The aim was a volume per atom of 15.07 Å³ for Ag2SnPbO4 (P-6m2), with a tolerance of 0.08 Å³, reached by varying the pressure. All runs were done in GPAW at the r2SCAN level. Runs were available for 0, 3, 6, 9 and 12 GPa, and only for these.

The search began at 0 GPa, which gave 16.70 Å³. The result up to this point was too high, and pressure lowers the volume per atom. The search accordingly moved to 6 GPa, where the value was 15.78 Å³. Taking a straight line through the previous two runs, the target lay at about 10.6 GPa. 12 GPa was the nearest setting available and gave 15.10 Å³. Since this met the target within the tolerance, the search was complete after three runs.

The runs described above are listed below in the order in which they were carried out.

```
pressure (GPa)  volume per atom (Å³)
0                              16.70
6                              15.78
12                             15.10
```